Calculations with PBEsol in Quantum ESPRESSO are used to find a biaxial strain in the (11-20) plane for BP (wurtzite). At that setting, the shear modulus should equal 157.7 GPa within 0.5 GPa. The choice of setting is limited. A run can be made at 0, +0.8, +1.6 and +2.4 % only.

The first setting is 0 %. It gives 163.7 GPa. The value from the first run is too high. That run used the outermost setting, so nothing lies further in that direction. We therefore turn to +0.8 %, and obtain 160.7 GPa. Drawing a straight line through the last two points, we expect the target near +1.60 %. The run at +1.6 %, the nearest setting, gives 157.5 GPa. This is within the tolerance. No further run is needed.

For reference, the runs are listed below in the order in which they were made.

```
strain (%)  shear modulus (GPa)
0                         163.7
0.8                       160.7
1.6                       157.5
```